At which strain along [001] under uniaxial stress does the transverse strain of SnSe (rock salt) reach −0.08 %, within 0.01 %? To answer this, we ran PET-OMat-S calculations in UPET. Runs exist for -1.5, -0.75, +0.75 and +1.5 % and for no other settings.

The search begins at +1.5 %, with a result of −0.14 %. The value so far is too low. Since a crystal that is stretched in one direction usually shrinks across it, the next setting to try is −0.75 %, which gives 0.06 %. A linear estimate from the last two runs points to about +0.83 %. We use +0.75 %, the closest setting available, and get −0.08 %. That result is within the tolerance, which ends the search.